Screening crystals with the Heusler structure by minimum optical phonon frequency

Among 12 crystals with the Heusler structure, the search looks for a minimum optical phonon frequency of 62.78 cm⁻¹, within 6.00 cm⁻¹. Each candidate receives its own calculation with PET-OMAD-S in UPET. The following table gives the mean nearest-neighbour distance of each candidate from earlier calculations.

```
candidate  mean nearest-neighbour distance (Å)
YPd2Pb                                  2.9358
V2RuW                                   2.6056
SrCdHg2                                 3.1877
VAlFe2                                  2.4421
TiPd2Ir                                 2.6742
AlNi2W                                  2.5332
ZrZnCu2                                 2.6513
Al2CuAg                                 2.6641
Ti2NiMo                                 2.6325
LiCd2Ru                                 2.7617
TiGaAu2                                 2.7623
HfGaAu2                                 2.8336
```

For crystals with the Heusler structure, earlier results link a larger mean nearest-neighbour distance to a lower minimum optical phonon frequency in most cases. The choice of the next candidate follows this trend.

A calculation for Ti2NiMo, the first candidate, gives a minimum optical phonon frequency of 204.70 cm⁻¹.

The result exceeds the target. The search moves to a larger mean nearest-neighbour distance and takes SrCdHg2 (3.1877 Å), which gives 60.07 cm⁻¹.

This crystal meets the target of 62.78 cm⁻¹, so no further candidate follows.